The task here is to find the share of Ga replaced by Sc that brings the lattice parameter b of AlGa3In2N6 (Cm) to 3.4165 Å, with a tolerance of 0.0090 Å. The answer comes from calculations with SevenNet-l3i5 using SevenNet. Calculations are available only at the following settings: 0, 33.3, 66.7 and 100 %.

At 33.3 %, the first calculation gives 3.3628 Å. The result is too low, but one run says nothing about the direction. A second run at 100 % gives 3.4845 Å. Taking the last two runs and joining them with a straight line, we expect the target at roughly 63 %. The closest available setting, 66.7 %, gives 3.4200 Å. With this, the target of 3.4165 Å is met within the tolerance, and the search is complete.

The runs described above are set out in the next table, in the same order in which they were carried out.

<table>
<tr><th>share replaced (%)</th><th>b (Å)</th></tr>
<tr><td>33.3</td><td>3.3628</td></tr>
<tr><td>100</td><td>3.4845</td></tr>
<tr><td>66.7</td><td>3.4200</td></tr>
</table>